This section determines the pressure at which TiRu (CsCl type) attains a mean nearest-neighbour distance of 2.6321 Å, with a tolerance of 0.0020 Å. All runs use PBEsol in SIESTA. The settings open to calculation are 0, 3, 6 and 9 GPa.

Starting at 0 GPa, we obtain 2.6433 Å. At this stage the value is too high. Because pressure usually brings the atoms closer together, the search moves to 6 GPa. The result is 2.6219 Å. The last two runs define a straight line. It meets the target at roughly 3.1 GPa, so the next run is at 3 GPa. The value is 2.6324 Å. This meets the target of 2.6321 Å within the tolerance. The search stops after three runs.

For reference, the next table records every run in this section. The rows follow the order in which the runs were made.

| pressure (GPa) | mean nearest-neighbour distance (Å) |
|---|---|
| 0 | 2.6433 |
| 6 | 2.6219 |
| 3 | 2.6324 |